The search covers 11 crystals of space group C2/m and stops at one whose density is 3.654 g/cm³, within 0.100 g/cm³. Calculations use HSE06 in the unnamed code, one candidate per run. The known mean atomic mass of the candidates is as follows.

| candidate | mean atomic mass (u) |
|---|---|
| Ba3MoO6 | 60.4 |
| IrRu | 146.6 |
| Zn6SeS5 | 52.6 |
| Sc2InCu3O6 | 40.9 |
| GaWS4 | 63.6 |
| Sc2S3 | 37.2 |
| GdGa3O6 | 46.2 |
| Sc2O3 | 27.6 |
| Ba2SrCaLi4Bi4 | 105.5 |
| Sc2Se3 | 65.4 |
| Mg2V2O7 | 23.9 |

In crystals of space group C2/m, the density is mostly higher when the mean atomic mass is higher, as earlier results show. The search uses this trend to pick candidates.

The first run, for GaWS4, yields a density of 5.467 g/cm³. With the value too high, Zn6SeS5 follows, with a lower mean atomic mass of 52.6 u. It yields 5.201 g/cm³. The result lies above the target. Next is Sc2S3, whose mean atomic mass of 37.2 u is lower, and the calculation gives 2.900 g/cm³. The linear estimate from the last two results is a mean atomic mass of about 42.2 u. The closest remaining candidate is Sc2InCu3O6, with 40.9 u. It gives 5.181 g/cm³. The search ends without a match. Based on the results so far and the rule that guided the search, the wanted crystal should have a mean atomic mass between 37.2 u and 40.9 u, but none of the untried candidates falls in this range. The closest result came from Sc2S3, with 2.900 g/cm³.